## A search over biaxial strain in the (110) plane for a chosen minimum direct gap of SiO2 (rutile)

This search concerned the biaxial strain in the (110) plane needed for SiO2 (rutile) to reach a minimum direct gap of 4.40 eV, within 0.05 eV. The minimum direct gap was calculated with PBEsol, using Quantum ESPRESSO. Runs could be performed only at 0, +1, +2 and +3 %.

At 0 %, the first run gave 5.37 eV. At the outermost setting the value was too high. This left the settings on one side only, and of these +1 % was taken next. It gave 5.06 eV. A straight line through the last two runs reached the target at about +3.1 %. The nearest available setting was +3 %, which gave 4.42 eV. The result lay within the tolerance of the target, so the search for 4.40 eV was complete after three runs.

For reference, the runs were gathered in the following table in chronological order.

```
strain (%)	minimum direct gap (eV)
0	5.37
1	5.06
3	4.42
```